## Screening films with (001) faces that contain boron for a target work function

Which of 13 films with (001) faces that contain boron reaches a work function of 5.473 eV, within 0.060 eV? To answer this, I computed the work function of one candidate at a time with PBEsol in VASP 6.6.1.

From earlier calculations, I compiled the mean nearest-neighbour distance of all candidates, as listed below.

```
candidate	crystal structure	film	mean nearest-neighbour distance (Å)
Ta2Nb3B5(001)	–	8 Å, Ta at the surface	2.067
Ta2NiPtB4(001)	–	8 Å, Pt at the surface	1.980
Fe5B3P2(001)	–	7 Å, P at the surface	2.012
MoB(001)	Cmcm	9.2 Å	2.036
Ta2NiPdB4(001)	–	8 Å, Pd at the surface	1.978
FeB4(001)	Pnnm	6.0 Å	1.725
Ga2Fe5B3(001)	–	7 Å, Ga at the surface	2.027
TiB(001)	Pnma	6.8 Å	2.001
Cr2MoB3(001)	–	9 Å, Mo at the surface	1.956
Pd3B(001)	Pnma	12.1 Å	2.106
ScBN2(001)	C2/m	4.9 Å	1.656
Ni3B2C(001)	–	9 Å, C at the surface	1.877
Fe3NiB4(001)	–	8 Å, Ni at the surface	1.899
```

Among films with (001) faces that contain boron, a larger mean nearest-neighbour distance has in earlier calculations mostly gone together with a smaller work function, and I relied on this to choose the next candidate. I started the search with MoB(001), whose work function came out as 4.399 eV. With the result too low, I selected FeB4(001), which has a smaller mean nearest-neighbour distance of 1.725 Å. It yielded 5.441 eV. The crystal thus meets the criterion, and the search was complete after two runs.